Searching among crystals of space group Cmcm for a given volume per atom

Which of 16 crystals of space group Cmcm has a volume per atom of 16.8 Å³, within 0.5 Å³? The volume per atom is calculated with PET-OMat-S in UPET 0.3.1, one candidate at a time.

The table lists the known mean atomic mass of every candidate.

```
candidate  mean atomic mass (u)
K2PdAs2                    66.9
FeAgO2                     48.9
Au2SiP2                    96.8
SiGe3                      61.5
GdPd                      131.8
AlCu2                      51.4
MgAl2Cu                    35.5
Fe2CoCu                    58.5
Ni2AuSn                   108.3
ZrSbH3                     43.2
LaSi6                      43.9
ZrV2C                      51.3
TiFeO3                     30.3
AgPdSi2                    67.6
NaVZnO4                    29.0
TiFe2O5                    29.9
```

Among crystals of space group Cmcm, a higher mean atomic mass mostly goes with a larger volume per atom, according to earlier results. The search uses this.

Calculated first, NaVZnO4 gives 12.6 Å³. The value is too low, so AlCu2 is tried next for its higher mean atomic mass of 51.4 u. It gives 12.6 Å³. Too low. Moving to a higher mean atomic mass, the next candidate is AgPdSi2 (67.6 u), which yields 16.6 Å³. That meets the target of 16.8 Å³, and the search stops after three runs.